# Search for a target longitudinal speed of sound among crystals of space group C2/m that contain tellurium

The question is which of 14 crystals of space group C2/m that contain tellurium has a longitudinal speed of sound of 2.807 km/s, within 0.050 km/s. The longitudinal speed of sound is calculated for one candidate at a time with PET-MAD-S 1.6 in UPET 0.3.1.

Earlier calculations provide the volume per atom for every candidate. These values are given in the following table.

\begin{tabular}{lr}
\hline
candidate & volume per atom (Å³) \\
\hline
Ge4Te3Se & 25.573 \\
SnBiSbTe4 & 32.390 \\
Ag3SbTe4 & 27.178 \\
InCuTe2 & 24.789 \\
Mg3Te2Se & 24.322 \\
Cd6Te3Se2S & 25.009 \\
Pb4TeSe2S & 30.166 \\
Cd2Sn2Te3Se & 28.961 \\
Hg2Sn2Te3Se & 29.219 \\
GeSnBi2Sb2Te8 & 31.645 \\
Tl2BiSbTe4 & 34.964 \\
Sn6Te2Se3S & 28.696 \\
Cd5PbTe6 & 29.235 \\
In4TeS3 & 26.973 \\
\hline
\end{tabular}

Earlier results show a trend for crystals of space group C2/m that contain tellurium: those with a larger volume per atom mostly have a lower longitudinal speed of sound. Candidates are chosen with this in mind.

For GeSnBi2Sb2Te8, the first candidate, the result is 2.968 km/s.

This is above the target, so a crystal with a larger volume per atom is taken next. The choice is SnBiSbTe4, whose volume per atom is 32.390 Å³, and it gives 2.830 km/s.

This crystal is therefore the one sought, and the search ends here.